To locate the biaxial strain in its plane that brings the electron affinity of PtSe2 (single layer) to 4.39 eV (tolerance 0.01 eV), we carried out a series of PBEsol calculations with SIESTA 5.4.2. Calculations are available only at the following settings: -0.75, 0, +0.75 and +1.5 %.

At 0 %, the calculation gives 4.33 eV. The value falls short of the target. To establish the direction of change, a second calculation was performed at +1.5 %, yielding 4.40 eV.

With the target of 4.39 eV reproduced within the tolerance, the search is complete. By interpolation, the setting that would give exactly 4.39 eV is estimated at about +1.286 %.